PET-OMAD-S calculations in UPET, one candidate at a time, seek a maximum zone-centre phonon frequency without LO shift of 718.4 cm⁻¹ (within 30.0 cm⁻¹) among 14 crystals of four elements. Already known for all candidates is the mean atomic mass:

```
candidate,structure,mean atomic mass (u)
Cs2AgSbCl6,Fm-3m,70.81
TaNbWP3,Cm,91.77
Na2MoSiO6,R-3,26.60
TiVW2S8,Cmm2,60.25
TiMoCN,P3m1,42.46
Hf3Si2GeN8,Pm,55.45
ZnCu2PbS4,Pmn2_1,65.99
Cd3HgTeSe3,P3m1,112.79
ZrHf2NbN4,Cmmm,74.64
TiNbSiGe,Cmm2,60.37
Nb2PNO,P2/m,49.36
K4ZnSbAs,R3m,59.78
Ta2Nb2CN,P3m1,95.62
Ti2Al2RhRu3,P4/mmm,69.48
```

The choice is guided by earlier results for crystals of four elements: where the mean atomic mass is higher, the maximum zone-centre phonon frequency without LO shift is mostly lower. For Cs2AgSbCl6, the first candidate, the maximum zone-centre phonon frequency without LO shift is 267.5 cm⁻¹. Since the value is too low, the search moves to a lower mean atomic mass: Na2MoSiO6 (26.60 u), giving 920.0 cm⁻¹. A straight line through the last two results puts the target at a mean atomic mass of about 40.26 u. Of those left, TiMoCN comes nearest (42.46 u) and gives 726.0 cm⁻¹. The value falls inside the tolerance, so the search stops with this crystal.